### The hunt for a set band gap among crystals that contain lanthanum

Which of 16 crystals that contain lanthanum has a band gap of 1.151 eV, within 0.200 eV? Calculations with r2SCAN+D3(BJ) in the unnamed plane-wave code, one candidate at a time, can find out. Each candidate's formation energy has been calculated before, and the values are listed below.

```
candidate              formation energy (eV/atom)
LaGaO3 (Imma)                              -3.022
LaSbO4 (Pbcn)                              -2.614
LaYI2O2 (Imma)                             -3.187
LaAlO3 (Imma)                              -3.679
LaTe2 (Pmmn)                               -1.646
LaBiS2O (P4/nmm)                           -2.030
LaAl2BiO6 (P4/nbm)                         -2.979
LaTe2 (Pa-3)                               -1.251
La3Ti3Al2C2 (P4mm)                         -0.242
La2MgHfO6 (R-3)                            -3.666
La2ReO5 (P4/n)                             -3.087
LaSO (Cmce)                                -2.981
LaAg2 (P6/mmm)                             -0.270
Na2La2Zr3O10 (I4/mmm)                      -3.350
NaLaTi2O6 (P4/mmm)                         -3.369
Ba2LaSbO6 (Fm-3m)                          -2.908
```

Earlier results for crystals that contain lanthanum show that those with a higher formation energy mostly have a smaller band gap, which helps guide the choice.

The first candidate is Ba2LaSbO6, and its band gap comes out as 4.959 eV. Too high, then. Next is LaAg2, whose formation energy of -0.270 eV/atom is higher, and it yields 0.000 eV. Joining the last two results with a straight line points to a formation energy of roughly -0.882 eV/atom. That makes LaTe2 (Pa-3), with -1.251 eV/atom, the next choice. It returns 0.000 eV. Below the target, then. Next in line is LaBiS2O, chosen for its lower formation energy of -2.030 eV/atom, and it gives 1.117 eV. At 1.117 eV, LaBiS2O is close enough to 1.151 eV. It took four runs.